Mean nearest-neighbour distance of Zr3HfO8 (P-4m2) as a function of strain along [001] under uniaxial stress

Below, the strain along [001] under uniaxial stress is varied for Zr3HfO8 (P-4m2) until its mean nearest-neighbour distance lies within 0.0005 Å of 2.0756 Å. The calculations were done in VASP with PBE. Keep in mind that runs exist for -2.4, -1.6, -0.8 and 0 % only.

A first calculation at −2.4 % yields 2.0853 Å. With the first run at the edge of the range and its value too high, there is just one direction left. We continue with −1.6 % and obtain 2.0820 Å.

The last two runs, joined by a straight line, point to about −0.05 %. The nearest available setting is 0 %. It gives 2.0756 Å. Since this is within the tolerance, the search is complete.

The following table gathers the runs discussed above and keeps the order in which they were made.

| strain (%) | mean nearest-neighbour distance (Å) |
|---|---|
| −2.4 | 2.0853 |
| −1.6 | 2.0820 |
| 0 | 2.0756 |